The aim was a mean nearest-neighbour distance of 2.588 Å for W2Si3Ge (Cm), to within 0.003 Å, by adjusting the biaxial strain in the (001) plane. The calculations used PBE in GPAW 26.7.0. It should be said that the calculations are restricted to -3.6, -2.4, -1.2 and 0 %.

At 0 %, the calculation gives 2.622 Å. At this point the result is too high. It is known that stretching a crystal usually moves its atoms apart, so the search moves to -2.4 %. This gives 2.589 Å. The target is met at -2.4 %, where the calculation gives 2.589 Å. In total, two runs were made.